**Biaxial strain in the (001) plane as a means of setting the mean nearest-neighbour distance of PrYAl4 (F-43m)**

At which biaxial strain in the (001) plane does the mean nearest-neighbour distance of PrYAl4 (F-43m) attain 2.978 Å, within a tolerance of 0.002 Å? This question is addressed by PBE calculations in VASP. The set of settings at which runs were possible comprises -2, -1, 0, +1 and +2 % and no others.

An initial calculation at 0 % yields 2.969 Å. The value obtained so far is too low. Since stretching a crystal usually moves its atoms apart, the next run used +2 %, which gave 2.978 Å. The value thus meets the target of 2.978 Å within the stated tolerance, and the search ends here after two runs.